# Search of crystals of space group P3m1 for a set value of effective electron mass

The aim is to find which of 10 crystals of space group P3m1 has an effective electron mass of 0.152 mₑ, to within 0.010 mₑ. The effective electron mass is calculated with r2SCAN in the unnamed plane-wave code, one candidate at a time. The following table lists the minimum direct gap of the candidates, drawn from calculations carried out earlier.

```
candidate      minimum direct gap (eV)
AlIn5As3P3                        0.79
Zn6Te3Se2S                        0.95
ZnCdHgTe3                         0.49
Sr4AlGa3Si4H4                     1.26
Al3SbAsP                          1.14
AlGaIn4P6                         1.08
MgZn3Te2Se2                       0.98
Zn3CdTe3Se                        0.70
Ca3SiS                            1.08
AlGa5As2P4                        1.32
```

In earlier results for crystals of space group P3m1, a larger effective electron mass was mostly found where the minimum direct gap was larger. This relation, limited to crystals of space group P3m1, is used to select candidates.

Beginning with Ca3SiS, the result is 0.541 mₑ. Too high, so the search moves to a smaller minimum direct gap. ZnCdHgTe3, at 0.49 eV, yields 0.048 mₑ. A straight line through the last two results puts the target at a minimum direct gap of about 0.61 eV. Of the candidates left, Zn3CdTe3Se comes closest (0.70 eV), and it gives 0.126 mₑ. The last two results, taken on a straight line, point to a minimum direct gap of about 0.77 eV. Of those still untried, AlIn5As3P3 (0.79 eV) lies closest, and it gives 0.062 mₑ. This goes against the rule of thumb: AlIn5As3P3 lies further from the target, showing that minimum direct gap is not the whole story. The search goes on. Since the result falls short of the target, Zn6Te3Se2S is chosen next for its larger minimum direct gap of 0.95 eV. Its value is 0.147 mₑ. The search therefore ends here, after five runs, with this crystal as the answer.